The pressure at which the minimum direct gap of TiSi2SnO8 (P3) comes to 3.688 eV, within 0.008 eV, is sought. Calculations were performed with PBEsol in ABINIT 10.8.3. No settings other than 0, 1.5, 3 and 4.5 GPa were considered in the calculations.

A first run is made at 0 GPa. It gives 3.528 eV. A value that was too low was obtained in the first run, which used one of the two extreme settings. The remaining candidates all lay on one side, and 3 GPa was taken next. The result was 3.690 eV. The deviation from the target is within the tolerance. The search was therefore closed.